### Searching among crystals that contain arsenic for a chosen formation energy

The target is a formation energy of −0.4976 eV/atom, with a tolerance of 0.0100 eV/atom, and the candidates are 13 crystals that contain arsenic. Their formation energy is calculated one by one with PBE in CP2K.

Each candidate's mean atomic mass is known from the outset and is listed below.

| candidate | mean atomic mass (u) |
|---|---|
| WAs (I4_1md) | 129.4 |
| In3AsP2 (P3m1) | 80.2 |
| AlGaInSb2As (Cm) | 88.3 |
| Ni4SbAsP2S4 (P1) | 51.8 |
| ScAsO4 (I-4) | 30.6 |
| CoNiAs2 (Pnnm) | 66.9 |
| Al8As7P (Pm) | 48.2 |
| In5AsP4 (R3m) | 77.3 |
| Al2In5As6N (Imm2) | 78.0 |
| Al2B2AsN3 (Pmm2) | 24.1 |
| In5Sb3As2 (R3m) | 108.9 |
| Ta2W2Mo2As5P (Cm) | 110.6 |
| AlGa2In3As6 (P1) | 80.0 |

Earlier results suggest a useful rule for crystals that contain arsenic: where the mean atomic mass is higher, the formation energy is mostly higher as well. The search followed this rule in choosing candidates.

The first calculation is made for In5Sb3As2 and gives −0.1353 eV/atom. As this is above the target, the next candidate is AlGaInSb2As, whose mean atomic mass of 88.3 u is lower. Its calculation yields −0.1886 eV/atom. This is too high, so a crystal with a lower mean atomic mass is tried next: CoNiAs2, whose mean atomic mass is 66.9 u. It gives −0.2020 eV/atom. The value exceeds the target, and the search therefore moves to a lower mean atomic mass. For Al8As7P, with a mean atomic mass of 48.2 u, the result is −0.4988 eV/atom. This crystal therefore meets the target of −0.4976 eV/atom, and no further candidates need to be examined.